# Biaxial strain in the (0001) plane needed for a given mean nearest-neighbour distance in LaYAl2O6 (R32)

At what biaxial strain in the (0001) plane does the mean nearest-neighbour distance of LaYAl2O6 (R32) come to 1.976 Å, within a tolerance of 0.002 Å? Calculations with MACE-MPA-0+D3(BJ) in MACE are used to find out. Calculations for this entry are available only at -1.5, -0.75, 0, +0.75 and +1.5 %.

A first calculation at −0.75 % returns 1.983 Å.

So far the result is too high. It is known that stretching a crystal usually moves its atoms apart, so −1.5 % is the natural next step, and it gives 1.975 Å.

The result lies within the allowed deviation from the target, so the search ends after two runs.